At which biaxial strain in its plane does the mean nearest-neighbour distance of ZrSnTe4 (single layer) reach 2.897 Å, within 0.001 Å? Calculations with PBEsol in VASP 6.6.1 answer this. The data set covers 0, +0.8, +1.6 and +3.2 % and no other settings.

Run 1 is at 0 %. The result is 2.892 Å. Because stretching a crystal usually moves its atoms apart, a value that is too low calls for a move to +1.6 %. The run with +1.6 % gives 2.903 Å. Drawing a straight line through the last two results puts the target near +0.73 %. The closest setting we can use is +0.8 %. The result is 2.898 Å. This matches the target of 2.897 Å within the tolerance. The search stops after three runs.